Finding the number of layers at which WS2 (R3m) has the minimum direct gap we want

Take WS2 (R3m). We change its number of layers until the minimum direct gap is 1.678 eV, within 0.010 eV. The calculations are PBE, done in GPAW. The geometries were fixed in advance. They had been relaxed with PBE+D3(BJ). The catch is that runs exist for 1, 2, 3 and 4 layers and for nothing in between.

The search begins at 3 layers, which gives 1.759 eV. The value is above the target. We do not yet know the direction, so the next run is at 4 layers. That gives 1.681 eV. This is close enough to 1.678 eV. We are done, after two runs.